**The strain along [001] under uniaxial stress that gives Ni3Cu3Sn2 (Pmm2) a chosen uniaxial stress**

At which strain along [001] under uniaxial stress does Ni3Cu3Sn2 (Pmm2) have a uniaxial stress of −1.1 GPa, to within 0.1 GPa? We address this with MACE-MPA-0 calculations in MACE 0.3.16. The set of possible settings was limited to -1, -0.5, +0.5 and +1 %.

Run one is at −0.5 %, with a result of −0.6 GPa.

The result so far is too high. It is known that more stretching needs more tensile stress. The next run therefore uses −1 %. It gives −1.1 GPa.

The result falls within the tolerance. In total, the search took two runs.